Calculations with MACE-MPA-0 in MACE are used to search 15 chlorine-doped crystals for a substitution energy of 2.9 eV, within 0.2 eV. One candidate is calculated at a time. For each candidate, the change in volume per atom is already known from previous calculations and is listed below.

```
candidate   crystal structure                                                               defect  change in volume (%)
CsLaS2                   R-3m                                           Cl-doped, cell of 28 atoms                 0.244
Zn3CdSeS3                  Cm  Cl-doped, +1.6% biaxial strain in the (001) plane, cell of 32 atoms                 0.125
LiScS2                   R-3m                                           Cl-doped, cell of 28 atoms                 0.704
ThN                 rock salt                                           Cl-doped, cell of 32 atoms                 1.722
MnS                      R-3m                                           Cl-doped, cell of 28 atoms                 2.244
Cd4Te3Se                 Pmm2                                           Cl-doped, cell of 32 atoms                 0.939
Hf2TiN3                  Immm                                           Cl-doped, cell of 30 atoms                 2.727
InP                 rock salt                                           Cl-doped, cell of 32 atoms                 1.327
Sr2ZrTiO6                I4/m                                           Cl-doped, cell of 40 atoms                 2.693
Mg2ZnCd2S5               Imm2                                           Cl-doped, cell of 30 atoms                 0.715
SnO2                 P4_2/mnm                                           Cl-doped, cell of 24 atoms                 5.689
NaInS2                   R-3m                                           Cl-doped, cell of 28 atoms                 1.400
ZrSiS                  P4/nmm                                           Cl-doped, cell of 24 atoms                 1.157
InAs              zinc blende                                           Cl-doped, cell of 32 atoms                 0.949
Ba3HfTi2O9               Pmm2                                           Cl-doped, cell of 30 atoms                 5.935
```

Previous results for chlorine-doped crystals suggest that a larger change in volume per atom is mostly accompanied by a higher substitution energy. The next candidate is chosen on this basis.

Starting with Cl-doped Zn3CdSeS3, the calculation yields a substitution energy of 0.1 eV.

With the result too low, a candidate with a larger change in volume per atom is selected, namely Cl-doped Sr2ZrTiO6 at 2.693 %. It yields 2.9 eV.

The search is therefore complete, with this crystal as the result after two runs.